At what biaxial strain in the (0001) plane does the maximum zone-centre phonon frequency without LO shift of W2Mo (CdI2 type) come to 256 cm⁻¹ within 1 cm⁻¹? I determined this with EAM calculations in LAMMPS. The available runs cover -1.5, -0.75, 0, +0.75 and +1.5 % and nothing in between.

Starting at 0 %, I obtain 244 cm⁻¹. Since the result is too low and one point gives no direction, I add a run at +1.5 %. It gives 233 cm⁻¹. Drawing a straight line through the last two results puts the target at about -1.64 %. At -1.5 %, the nearest setting I can use, the result is 255 cm⁻¹. That is within the tolerance, so I ended the search here after three runs.

The table below gives every run, in the order in which I ran them.

| strain (%) | max. phonon at Γ, no LO shift (cm⁻¹) |
|---|---|
| 0 | 244 |
| 1.5 | 233 |
| -1.5 | 255 |